Among 11 crystals of space group P6_3/mmc, I searched for one whose formation energy equals -0.97 eV/atom to within 0.06 eV/atom, using MS2 calculations in VASP, one candidate at a time. I used the already known mean atomic masses of the candidates, collected in the following table.

```
candidate  mean atomic mass (u)
MgWN2                      59.0
ZnSn3                     105.4
ZnPb3                     171.7
MgVN2                      25.8
Ti2AlC                     33.7
SiO2                       20.0
V2AlC                      35.2
Cr2AlC                     35.7
AlW2C                     101.7
MgMoN2                     37.1
SnO2                       50.2
```

In earlier results for crystals of space group P6_3/mmc, the ones whose mean atomic mass is higher mostly have a formation energy that is higher. This trend, which I apply only within crystals of space group P6_3/mmc, guided the choice.

1. Starting with AlW2C, I obtain 0.07 eV/atom.
2. Because this is too high, I picked MgMoN2 next, with a lower mean atomic mass (37.1 u). The calculation yields -0.98 eV/atom.

This crystal is therefore the one I was looking for.